### Determination of the pressure that gives Li3Sb (P6_3/mmc) a specified band gap

Calculations with G0W0@PBE in VASP 6.6.1 are used to find the pressure that brings the band gap of Li3Sb (P6_3/mmc) to 0.861 eV within 0.010 eV. The calculations were performed on structures that had been relaxed beforehand with PBEsol. Calculations are available only at the following settings: 0, 1.5, 3 and 4.5 GPa.

A first calculation at 0 GPa yields 1.103 eV. The opening run was placed at the end of the range and returned a value above the target. This leaves candidate settings on one side only. The run at 3 GPa follows and yields 0.942 eV. A linear estimate from the last two runs places the target near 4.5 GPa. The run is therefore made at 4.5 GPa, the closest available setting, and gives 0.865 eV. The result agrees with the target of 0.861 eV within the tolerance, so no further runs are needed.